The problem is to find the number of layers at which the minimum direct gap of GeS (Pnma) reaches 1.40 eV, within 0.02 eV. Calculations with rev-vdW-DF2 in Quantum ESPRESSO are used to answer it. The search is restricted to the settings at which runs can be performed, namely 1, 2, 3 and 4 layers.

Starting at 3 layers, we obtain 1.32 eV.
Because the value is too low and its dependence on the setting is not yet known, a second run follows at 2 layers. It gives 1.40 eV.
The result therefore meets the target within the tolerance. In total, two runs were needed.